For FeGe2 (I4/mcm), the biaxial strain in the (110) plane is varied until the in-plane stress comes to -3.1 GPa, within 0.7 GPa. The calculations use PBEsol in GPAW. Calculations are limited to -2, -1, +1 and +2 %.

The search begins at +2 %, which gives 5.9 GPa.

The current value is too high. Since more stretching needs more tensile stress, the next run uses +1 %, which gives 3.1 GPa.

The last two results, joined by a straight line, reach the target at about -1.2 %. At -1 %, the nearest available setting, the result is -3.5 GPa.

This is within the tolerance, and the search ends after three runs.